Task: among 14 crystals of space group P6_3mc, find one with a Debye temperature of 241 K ± 10 K. Each candidate is calculated separately with MACE-MPA-0 in MACE. The volume per atom of each candidate is known from earlier calculations:

```
candidate,volume per atom (Å³)
SrIn2SbP,30.966
AlInCO,13.031
TaCrAlC,12.966
TaSiC2,12.466
MgZn2O3,12.327
NbAlWC,13.813
HfSiC2,13.458
LiZnGe,16.719
MgZnSe2,25.499
ZnHg3S4,25.111
MgHgTe2,35.845
TiAlMoC,13.354
NdAuPb,26.496
TiAlWC,13.372
```

In earlier results for crystals of space group P6_3mc, volumes per atom and Debye temperatures mostly move in opposite directions: a larger volume per atom, a lower Debye temperature. The selection follows this trend.

1. First run: TaCrAlC, giving 515 K.
2. Too high, so next comes a crystal with a larger volume per atom: NdAuPb, at 26.496 Å³. It gives 192 K.
3. Linear estimate: volume per atom ≈ 24.443 Å³. Closest remaining candidate: ZnHg3S4, at 25.111 Å³. Result: 185 K.
4. ZnHg3S4 gives a result further from the target than its volume per atom would suggest. The volume per atom is not all that counts, and the search goes on. Since that is too low, LiZnGe, with a smaller volume per atom of 16.719 Å³, is next. Result: 244 K.

This crystal matches the target value 241 K, so the search stops after four runs.